Searching single layers that contain nitrogen for a target electron affinity

For 10 single layers that contain nitrogen, r2SCAN calculations in VASP determine the electron affinity one crystal at a time until one matches 2.806 eV within 0.100 eV. The table below shows the mean nearest-neighbour distance of each candidate, as found in earlier calculations.

| candidate | mean nearest-neighbour distance (Å) |
|---|---|
| AlB2N3 | 1.51 |
| AlBN2 | 1.53 |
| AlN | 1.79 |
| AlB3N4 | 1.49 |
| Ga3P2N | 1.98 |
| ZrNCl | 2.34 |
| B2AsN | 1.59 |
| B2SbN | 1.65 |
| Al3BN4 | 1.62 |
| B3P2N | 1.59 |

This trend holds for single layers that contain nitrogen in earlier results: as the mean nearest-neighbour distance gets larger, the electron affinity mostly gets larger. It guides which candidate comes next.

For AlB3N4, the first candidate, the calculation yields 1.169 eV. To raise the value, the next candidate is AlN, with a larger mean nearest-neighbour distance of 1.79 Å. It gives 2.087 eV. A linear estimate from the last two results places the target near a mean nearest-neighbour distance of 2.02 Å. The closest remaining candidate is Ga3P2N, at 1.98 Å, which yields 3.387 eV. After three runs, the search stops with no crystal found. The results and the search rule place the mean nearest-neighbour distance of the wanted crystal between 1.79 Å and 1.98 Å. No untried candidate lies in this interval. The nearest value comes from Ga3P2N, with 3.387 eV.